Using the pressure to reach a target density for Cs2AgBiBr6 (Fm-3m)

The task: find the pressure at which Cs2AgBiBr6 (Fm-3m) has a density of 3.91 g/cm³, give or take 0.10 g/cm³. Calculations with PBE, run in the unnamed code, will answer it. You cannot pick any value you like here. Runs are possible at -2, -1, 0, 0.3, 0.7, 1.5, 3, 5, 7.5 and 10 GPa, and at no other settings.

The first calculation, at 0 GPa, gives 4.66 g/cm³. So far the value is too high. Since pressure raises the density, the next setting should lie on the side this points to, so we try −2 GPa. It gives 3.97 g/cm³. Here the result matches the target of 3.91 g/cm³ within the tolerance, and the search ends.